Among 12 crystals of space group P3m1 that contain selenium, the aim is to find one whose Young's modulus is 48 GPa, within 2 GPa. Each candidate is calculated in turn with LDA using SIESTA.

The table below lists the volume per atom of every candidate, taken from earlier calculations.

| candidate | volume per atom (Å³) |
|---|---|
| ZnCd2Se3 | 25.1 |
| MgZnSe2 | 24.0 |
| Mg2SeS | 24.1 |
| WSeS | 18.1 |
| Cd2TeSe | 30.6 |
| Cd2HgSeS2 | 25.4 |
| Zn2TeSe | 25.1 |
| MgCd2Se3 | 26.5 |
| CdGeSe | 21.8 |
| PtTeSe | 21.7 |
| ZnCdHgSe3 | 25.4 |
| Zr2SeS3 | 21.7 |

The choice is guided by a trend seen in earlier results for crystals of space group P3m1 that contain selenium: those with a larger volume per atom mostly show a lower Young's modulus.

For the first candidate, ZnCd2Se3, the result is 45 GPa.

The result is below the target. The next candidate, Mg2SeS, has a smaller volume per atom of 24.1 Å³ and gives 43 GPa.

With Mg2SeS, the value moved the wrong way despite the rule of thumb, showing that the volume per atom alone does not decide the outcome. The search continues from here. Since the value is too low, the search turns to a smaller volume per atom, choosing MgZnSe2 (24.0 Å³). It gives 49 GPa.

Since the value is within the tolerance, this crystal is the answer, and no further crystals need to be checked.